## LaCo2B2 (I4/mmm): finding the strain along [001] under uniaxial stress that gives the wanted volume per atom

At which strain along [001] under uniaxial stress does the volume per atom of LaCo2B2 (I4/mmm) come to 12.81 Å³, within 0.01 Å³? We run PBEsol calculations in VASP 6.6.1 to find out. At present the workflow accepts just the settings 0, +1, +2 and +3 %.

The first result is 12.88 Å³, at +1 %. The current value is too high, and stretching a crystal usually gives it more volume. The next run therefore uses 0 % and returns 12.81 Å³. This lies within the tolerance, and the search closes after two runs.